One of 10 films with (11-20) faces with an ionisation energy of 6.10 eV, within a tolerance of 0.09 eV, is sought. The candidates are calculated in turn with r2SCAN+D3(BJ), using VASP 6.6.1. The structures used here had previously been relaxed with r2SCAN.

Earlier calculations provide the band gap for every candidate. These values are collected in the following table.

| candidate | crystal structure | film | band gap (eV) |
|---|---|---|---|
| Mg3HgSe2S2(11-20) | P3m1 | 6.2 Å | 2.466 |
| Zn2TeSe(11-20) | P3m1 | 8.4 Å | 2.410 |
| In2SbAs(11-20) | R3m | 6.7 Å | 0.553 |
| BaSrO2(11-20) | P-6m2 | 9.1 Å | 1.309 |
| CsSbF6(11-20) | R-3 | 3.8 Å | 6.499 |
| ZnHgSeS(11-20) | R3m | 8.1 Å | 1.549 |
| InAs(11-20) | wurtzite | 10.7 Å | 1.138 |
| Li2HCl(11-20) | R-3m | 8.3 Å | 4.149 |
| Hg2TeS(11-20) | R3m | 8.8 Å | 0.995 |
| Ca2PI(11-20) | R-3m | 17.2 Å | 1.715 |

In earlier results for films with (11-20) faces, the ionisation energy mostly rises with the band gap, a larger band gap going with a higher ionisation energy. This trend guides the selection.

A value of 5.78 eV results for Zn2TeSe(11-20), the first candidate.

A crystal with a larger band gap is needed because the last value is too low. The choice falls on Mg3HgSe2S2(11-20) (band gap 2.466 eV), which gives 6.12 eV.

This crystal meets the target of 6.10 eV within the tolerance and is thus the one that was sought. The search required two runs.